### Search over the strain along [111] under uniaxial stress for a desired mean nearest-neighbour distance of SiC (zinc blende)

This search looks for the strain along [111] under uniaxial stress that brings the mean nearest-neighbour distance of SiC (zinc blende) to 1.8947 Å, with a tolerance of 0.0010 Å, using PBEsol calculations run in VASP. The calculations are restricted to the following settings: -3, -1.5, 0, +1.5 and +3 %.

A first calculation at +1.5 % gives a value of 1.8910 Å.

With the value too low, the choice of the next setting follows from the fact that stretching a crystal usually moves its atoms apart. Accordingly, +3 % is tried next, and it yields 1.8944 Å.

The search is therefore complete after two runs.